Calculations with r2SCAN in the unnamed code determine at which pressure the electron mean free path at 300 K of TaN (P-62m) reaches 34.85 nm, to within 0.20 nm. The accessible settings are limited to 0, 3, 6 and 9 GPa.

At 0 GPa, the first run yields 33.78 nm.

Starting from an end of the range gave a value that was too low. All remaining settings lie on one side, and 3 GPa is next. The result is 34.83 nm.

The result lies close enough to 34.85 nm, within the tolerance, and the search is complete.